At what thickness of a film with (111) faces does the band gap of Li2Te (antifluorite) reach 3.023 eV, to within 0.009 eV? We answer this with calculations using LDA in PySCF 2.15.1. The crystal structures had been relaxed beforehand with PBEsol. It should be borne in mind that the computations are limited to 3.7, 7.4, 11.2 and 14.9 Å.

At 7.4 Å the calculation gives 3.131 eV.

Too high so far. To learn which way the value moves, we add a run at 3.7 Å, which yields 3.197 eV.

This was a step in the wrong direction. A run at 14.9 Å, on the other side, returns 3.024 eV.

This meets the target of 3.023 eV within the tolerance, and the search ends after three runs.

Below, the runs just described are set out in the order in which they were carried out.

| thickness (Å) | band gap (eV) |
|---|---|
| 7.4 | 3.131 |
| 3.7 | 3.197 |
| 14.9 | 3.024 |